Using the unnamed code with PBEsol, we calculate the formation energy of 9 crystals that contain sodium, one at a time, looking for a value of −2.32 eV/atom within 0.10 eV/atom. Earlier calculations give the volume per atom of each candidate, as listed in the table below.

| candidate | structure | volume per atom (Å³) |
|---|---|---|
| NaMgF3 | cubic perovskite | 11.929 |
| KNaFeF4 | I4mm | 14.747 |
| NaNbSO2 | P4/mmm | 15.225 |
| Na2Al3AgO6 | C2/c | 9.871 |
| NaTa2O5 | Cmmm | 12.108 |
| NaLiNb2O6 | R3 | 11.912 |
| NaLaZr2O6 | P4/mmm | 13.733 |
| NaAuPb | Fmmm | 24.038 |
| NaSnP | P4/nmm | 26.251 |

To guide the choice, we rely on earlier results for crystals that contain sodium: where the volume per atom is larger, the formation energy is mostly higher as well.

The search begins with NaSnP, for which the result is −0.08 eV/atom. Too high. A smaller volume per atom should help, so NaNbSO2 is next, with a volume per atom of 15.225 Å³. It gives −1.98 eV/atom. From a straight line through the two most recent results, we need a volume per atom of about 13.252 Å³. NaLaZr2O6, with 13.733 Å³, is the closest of the remaining candidates and gives −3.21 eV/atom. A linear estimate from the last two results suggests a volume per atom of about 14.813 Å³. Among those left, KNaFeF4 is nearest, with 14.747 Å³. Its result is −2.33 eV/atom. This crystal meets the requirement, so no further candidates need to be checked.